Among 11 crystals that contain indium, one with an elastic constant C33 of 162.26 GPa, within 20.00 GPa, was sought. Each candidate was calculated in turn with SevenNet-l3i5+D3(BJ) in SevenNet 0.13.0. Earlier calculations had already given the mean nearest-neighbour distance for every candidate, as shown in the following table.

```
candidate           mean nearest-neighbour distance (Å)
AlIn3O6 (R3)                                      2.002
In2TeSe (P6_3mc)                                  2.761
GaInSeS (P-6m2)                                   2.495
Y2ScInO6 (R3)                                     2.133
Be2InN2Cl (P-6m2)                                 1.947
NbInSiGeO8 (I-4m2)                                1.770
GaInS3 (R32)                                      2.482
GaIn4Sb5 (I-4)                                    2.742
Ga3In2N5 (R3m)                                    2.004
ScGaIn4N6 (P3)                                    2.066
GaInS2 (P6_3mc)                                   2.435
```

Among crystals that contain indium, a larger mean nearest-neighbour distance mostly went with a lower elastic constant C33 in earlier results, and the search made use of this. The first candidate was ScGaIn4N6, with an elastic constant C33 of 216.98 GPa. To bring the value down, a larger mean nearest-neighbour distance was needed. Y2ScInO6, with a mean nearest-neighbour distance of 2.133 Å, came next and gave 172.28 GPa. This was the crystal that had been looked for, and the search ended after two runs.